Selecting from point defects in crystals that contain niobium a crystal of given defect formation energy

Among 10 point defects in crystals that contain niobium, we look for one whose defect formation energy comes to 9.1 eV within 0.4 eV, calculating the defect formation energy with LDA in VASP for one candidate after another. Previous calculations have already established the outward shift of the neighbours of the candidates, and these values are listed here.

| candidate | crystal structure | defect | mean outward shift of neighbours (Å) |
|---|---|---|---|
| NbSiC2 | P3m1 | C vacancy (next to 4 Nb), cell of 31 atoms | −0.20 |
| NbAlCo6 | P4/mmm | Al-on-Nb antisite, cell of 32 atoms | −0.04 |
| TaNbRu6 | P4/mmm | Ru vacancy (next to 4 Nb and 8 Ru), cell of 31 atoms | −0.01 |
| Ti3NbAl2C2 | P3m1 | Al-on-C antisite (next to 3 Nb and 3 Ti), cell of 32 atoms | 0.21 |
| HfNbN2 | P-3m1 | N vacancy (next to 6 Hf), cell of 31 atoms | 0.02 |
| TaNbC2 | P-6m2 | Nb-on-Ta antisite, cell of 32 atoms | 0.01 |
| NbReB4 | P-6m2 | Nb vacancy, cell of 47 atoms | −0.01 |
| Mg2NbAlO6 | R3 | Al vacancy, cell of 39 atoms | 0.23 |
| Nb3CN2 | R32 | C-on-N antisite, cell of 24 atoms | 0.00 |
| YNbO4 | P2_1 | O vacancy (next to 2 Nb, 3 O and 2 Y), cell of 23 atoms | −0.02 |

In earlier results for point defects in crystals that contain niobium, the outward shift of the neighbours and the defect formation energy have mostly risen together, so that a larger outward shift of the neighbours points to a higher defect formation energy. This serves as a guide for the search.

1. The search starts with the Nb-on-Ta antisite in TaNbC2, and the result is 0.0 eV.
2. To raise the result, a crystal with a larger outward shift of the neighbours is chosen, namely the Al vacancy in Mg2NbAlO6 at 0.23 Å, and it yields 12.2 eV.
3. A straight line through the last two results puts the target at an outward shift of the neighbours of about 0.17 Å. Of the candidates left, the Al-on-C antisite in Ti3NbAl2C2 comes nearest, with 0.21 Å, and it gives 6.2 eV.

With the value of 6.2 eV for the Al-on-C antisite in Ti3NbAl2C2 as the nearest result, the search has reached its end. What has been computed so far, read together with the rule that shaped the search, requires an outward shift of the neighbours between 0.21 Å and 0.23 Å. Among the candidates still untried, none has an outward shift of the neighbours in that range.